Finding the share of Se replaced by S at which Ga2CuPSe2 (I-4m2) reaches a target density

For Ga2CuPSe2 (I-4m2), the share of Se replaced by S giving a density of 4.60 g/cm³ within 0.04 g/cm³ is located with PBEsol calculations in the unnamed plane-wave code. Calculations are available only at 0, 25, 50, 75 and 100 %.

We start at 0 %, which gives 5.16 g/cm³. The first run, at the limit of the available settings, gave too high a value. Only the settings on one side are left, and 25 % is tried next: 4.99 g/cm³. From a straight line through the last two results, the target lies at about 82 %. We run at 75 %, the nearest setting available, and obtain 4.59 g/cm³. This is within tolerance of the target, and the search ends.